## Screening of films with (11-20) faces for a given ionisation energy

Among 12 films with (11-20) faces, we searched for one with an ionisation energy of 5.23 eV to within 0.06 eV. Each candidate was calculated in turn with PBEsol+D3 as implemented in SIESTA 5.4.2. All structures were first relaxed with PBE, a method other than the one used here.

The table below lists the band gap of each candidate, taken from earlier calculations.

<table>
<tr><th>candidate</th><th>crystal structure</th><th>film</th><th>band gap (eV)</th></tr>
<tr><td>InCuO2(11-20)</td><td>P6_3/mmc</td><td>5.0 Å</td><td>0.3</td></tr>
<tr><td>ZnCdO2(11-20)</td><td>R3m</td><td>3.4 Å</td><td>1.7</td></tr>
<tr><td>Mg2ZnCdO4(11-20)</td><td>P3m1</td><td>5.1 Å</td><td>1.6</td></tr>
<tr><td>AlIn2P3(11-20)</td><td>P3m1</td><td>4.1 Å</td><td>2.0</td></tr>
<tr><td>GaAlSb2(11-20)</td><td>R3m</td><td>13.2 Å</td><td>0.7</td></tr>
<tr><td>AlGaO3(11-20)</td><td>R3c</td><td>9.9 Å</td><td>2.1</td></tr>
<tr><td>InAlN2(11-20)</td><td>R3m</td><td>6.7 Å</td><td>1.0</td></tr>
<tr><td>Cd3Hg2SeS4(11-20)</td><td>R3m</td><td>8.5 Å</td><td>1.4</td></tr>
<tr><td>MgZn4SeS4(11-20)</td><td>R3m</td><td>5.9 Å</td><td>2.9</td></tr>
<tr><td>Zn2CdO3(11-20)</td><td>P3m1</td><td>10.1 Å</td><td>0.9</td></tr>
<tr><td>AlInAsP(11-20)</td><td>R3m</td><td>4.1 Å</td><td>2.0</td></tr>
<tr><td>MgCd2SeS2(11-20)</td><td>P3m1</td><td>8.4 Å</td><td>2.1</td></tr>
</table>

In earlier results for films with (11-20) faces, crystals whose band gap is larger mostly have a higher ionisation energy. We rely on this trend when selecting candidates.

1. For the first candidate, AlIn2P3(11-20), the ionisation energy came out as 5.60 eV.
2. Since the value was above the target, we chose a crystal with a smaller band gap. The choice was Mg2ZnCdO4(11-20), at 1.6 eV, which gave 5.23 eV.

It is therefore the crystal that was looked for. The search required two runs.